Among 14 crystals that contain selenium, we looked for one with a band gap of 2.5 eV, within 0.1 eV. The band gap was calculated with GLLB-SC in GPAW, candidate by candidate. A prior relaxation with PBE supplied the crystal structures.

For each candidate, the mean atomic mass was known in advance. The table gives it.

| candidate | structure | mean atomic mass (u) |
|---|---|---|
| ScSnSe2I | I-4m2 | 90 |
| GaSbSe3 | Cc | 86 |
| Zn6Te2Se3S | P3m1 | 76 |
| Cd4Te3Se | P3m1 | 114 |
| Ca2Zn2SeS3 | P3m1 | 48 |
| CdPbSe2 | R3m | 119 |
| ZrPbSeO2 | P4mm | 82 |
| Zn3Be3Se2S4 | Cm | 42 |
| Cd2SeS | Ima2 | 84 |
| Zn6Se5S | Cm | 68 |
| PbSe | rock salt | 143 |
| ZnCd2SeS2 | Imm2 | 72 |
| Mg4Te2SeS | P4/mmm | 58 |
| CdPbTeSe | Pmm2 | 132 |

We relied on a trend seen in crystals that contain selenium. Where the mean atomic mass was higher, the band gap was mostly smaller. The next candidate was picked on that basis. A first calculation on CdPbTeSe gave a band gap of 1.1 eV. The result was below the target. We chose GaSbSe3, whose mean atomic mass was lower at 86 u. It gave 2.1 eV. A straight line through the last two results put the target at a mean atomic mass of about 68 u. Of the crystals left, Zn6Se5S came nearest, with 68 u. It gave 2.3 eV. From the last two results, a straight line pointed to a mean atomic mass near 50 u. We took Ca2Zn2SeS3, whose mean atomic mass was 48 u. It gave 2.8 eV. Fitting a straight line to the last two results gave a mean atomic mass of about 60 u. The next run was on Mg4Te2SeS, with 58 u. The value was 2.4 eV. This was the crystal we were looking for. The search stopped.